At which strain along [100] under uniaxial stress does the density of Mo4Se7S (Pm) come to 6.95 g/cm³, within 0.01 g/cm³? Calculations with PBE+D3(BJ), run in VASP 6.6.1, are used to settle this. No runs can be made between the listed settings, which are -2.4, -1.2, 0, +1.2 and +2.4 %.

At +2.4 %, the starting point, the result is 6.79 g/cm³. The value obtained so far is too low. Because stretching a crystal usually lowers its density, the search moves to +1.2 %, which gives 6.84 g/cm³.

The linear estimate from the last two runs is about -1.4 %. Taking the nearest available setting, -1.2 %, the calculation gives 6.95 g/cm³. The value is close enough to the target, and the workflow ends the search at this point.